We look for the biaxial strain in the (001) plane that gives CoSi2 (fluorite) an in-plane stress of 1.76 GPa, within 0.20 GPa. Each run is a MACE-MPA-0 calculation in MACE. The available settings are -1, -0.5, +0.5 and +1 %. No other values can be used.

We start at -0.5 %. The result is -0.83 GPa. The current value is too low. Because more stretching needs more tensile stress, the next setting is +0.5 %. This run gives 0.83 GPa. A linear estimate from the last two runs gives about +1.06 %. The nearest setting available is +1 %. There we get 1.67 GPa. This is close enough to 1.76 GPa. We stop after three runs.

All runs are collected in the following table, in the order in which they were made.

```
strain (%)  in-plane stress (GPa)
-0.5                        -0.83
0.5                          0.83
1                            1.67
```